## A screen of crystals that contain silicon for a chosen minimum direct gap

The task was to find a crystal with a minimum direct gap of 2.36 eV, within 0.20 eV, among 10 crystals that contain silicon. Calculations used LAK in VASP 6.6.1, one crystal after another.

The formation energy of every candidate was already known from earlier calculations. Here they are.

```
candidate         structure  formation energy (eV/atom)
Si3Ge                  P3m1                        0.04
SiGe3                 P-4m2                        0.03
SiGe7                  P3m1                        0.03
La2MgSiO6               R-3                       -3.48
ZrHf2SiO8             P-42m                       -3.65
Si2GeC                P-4m2                        0.33
Mg3ZnSi2Ge2O12           P1                       -2.61
SiSn            zinc blende                        0.19
SiO2                 P3_221                       -3.07
ZrSiC2                 P3m1                       -0.12
```

Among crystals that contain silicon, a higher formation energy had mostly gone with a smaller minimum direct gap in earlier results. We used this to choose.

The search began with SiGe3, which gave 1.13 eV. The value fell short, so we moved to a lower formation energy. ZrSiC2, at -0.12 eV/atom, gave 1.28 eV. The result was below the target. We chose Mg3ZnSi2Ge2O12, whose formation energy was lower at -2.61 eV/atom. It gave 4.02 eV. The search ended without a match. The results so far and the search rule put the wanted formation energy between -2.61 eV/atom and -0.12 eV/atom. No untried candidate lay in that range. The closest result was that of ZrSiC2, at 1.28 eV.